I wanted to find out which of 12 crystals of space group F-43m had an elastic constant C44 of 36 GPa, within 3 GPa. The candidates were calculated one at a time with PET-OMAD-S in UPET 0.3.1.

Earlier calculations had given the volume per atom for each candidate, as shown in the following table.

| candidate | volume per atom (Å³) |
|---|---|
| Li2InPd | 15.722 |
| LiPtRhBi | 16.088 |
| Li2InAg | 17.047 |
| TiSn5N8 | 12.800 |
| MgCdAgSn | 20.859 |
| TaAgPtRu | 15.487 |
| Li2PtSb | 15.467 |
| HfAlIrRu | 15.046 |
| AlAgPtRu | 14.555 |
| TaAlAgRu | 15.412 |
| TaRuWMo | 15.433 |
| Li2AlRh | 13.050 |

Earlier results showed a trend for crystals of space group F-43m: those with a larger volume per atom mostly had a lower elastic constant C44. This guided which candidate was tried.

For the first candidate, HfAlIrRu, the elastic constant C44 was 113 GPa. To bring the value down, a candidate with a larger volume per atom was needed. The choice was MgCdAgSn, at 20.859 Å³, and its result was 4 GPa. Since the result was below the target, I moved to a smaller volume per atom and took Li2InAg (17.047 Å³). This gave 36 GPa. This identified the crystal that had been sought, so no more candidates were checked.